To find a crystal with a minimum optical phonon frequency of 164 cm⁻¹ (tolerance 4 cm⁻¹) among 11 crystals of space group R-3m, we calculated candidates individually with PBEsol in Quantum ESPRESSO.

Values of the mean nearest-neighbour distance from earlier calculations are available for all candidates and are collected in the table below.

```
candidate  mean nearest-neighbour distance (Å)
SrMgTe2                                 3.0683
KYSe2                                   2.9564
RbYTe2                                  3.2026
LiAlO2                                  1.9633
CaPbS2                                  2.8608
Ba2SbCl                                 3.3712
AgRu                                    2.7103
SrHfN2                                  2.3372
ZrVN2                                   2.1345
CaZn3O4                                 2.1775
AlAuS2                                  2.3142
```

Guided by earlier results for crystals of space group R-3m, candidates were chosen on the basis that a larger mean nearest-neighbour distance mostly goes with a lower minimum optical phonon frequency among them.

For SrMgTe2, the first candidate, the calculated minimum optical phonon frequency is 82 cm⁻¹.

With the value below the target, we turned to SrHfN2, whose mean nearest-neighbour distance is smaller at 2.3372 Å, giving 102 cm⁻¹.

The result falls short of the target. Moving to a smaller mean nearest-neighbour distance, we calculated LiAlO2 (1.9633 Å) and obtained 251 cm⁻¹.

Following the linear estimate of about 2.1816 Å for the mean nearest-neighbour distance, the next candidate was CaZn3O4 (2.1775 Å), which yields 88 cm⁻¹.

Assuming a linear relation between the last two points, the target corresponds to a mean nearest-neighbour distance of roughly 2.0776 Å. Among the candidates left, ZrVN2 is closest at 2.1345 Å, and it yields 163 cm⁻¹.

With this result within the tolerance, the crystal meets the target of 164 cm⁻¹, and no further candidates were examined.